# Screen of crystals of space group R3m that contain phosphorus by formation energy

The target is a formation energy of -0.39 eV/atom, with a tolerance of 0.02 eV/atom, among 11 crystals of space group R3m that contain phosphorus. Each candidate is calculated in turn with SevenNet-0 in SevenNet. The following table lists the known mean atomic mass of each candidate.

| candidate | mean atomic mass (u) |
|---|---|
| In2AsP | 83.9 |
| Ga2In5As6P | 85.3 |
| Ga2In3P5 | 63.9 |
| Al2In2AsP3 | 56.4 |
| Ga2AsP | 61.3 |
| Al2Ga5Sb4P3 | 70.2 |
| AlGa3P4 | 45.0 |
| Li2Mg2PN | 17.9 |
| Al2AsP | 40.0 |
| AlInBiP | 95.4 |
| Ga3PO7 | 32.0 |

For crystals of space group R3m that contain phosphorus, earlier results suggest that the formation energy is mostly higher where the mean atomic mass is higher. Candidates are chosen with this in mind. First in line is In2AsP, with a formation energy of -0.22 eV/atom. With the result too high, Ga2In3P5 follows, having a lower mean atomic mass of 63.9 u. It gives -0.27 eV/atom. Too high. The search turns to Al2In2AsP3, whose mean atomic mass of 56.4 u is lower, and finds -0.39 eV/atom. With this result, the search has found its crystal.